Among 8 crystals that contain phosphorus, which one has a shear modulus of 177.8 GPa? The tolerance is 4.0 GPa. Candidates are calculated one after another with HISS in the unnamed code. Earlier calculations provide one mean nearest-neighbour distance per candidate. The table lists these values.

```
candidate,structure,mean nearest-neighbour distance (Å)
Ag3P,ReO3 type,2.403
AlB3As2P2,Fmm2,2.054
Zn3In3As2PTe3,Cm,2.501
Na3P,ReO3 type,2.740
Zn3In3AsP2Te3,Cm,2.483
Sr2NiCuP2,P-6m2,2.589
B4AsP3,Cm,1.959
Al3BAs2P2,Fmm2,2.173
```

Earlier results for crystals that contain phosphorus show that those with a larger mean nearest-neighbour distance mostly have a lower shear modulus. This trend guides the choice of candidates.

First, Al3BAs2P2 is calculated. The result is 65.2 GPa. Too low, so we move to a smaller mean nearest-neighbour distance. The candidate is B4AsP3, at 1.959 Å. The calculation yields 176.7 GPa. This matches the target of 177.8 GPa within the tolerance. It is the crystal that was sought.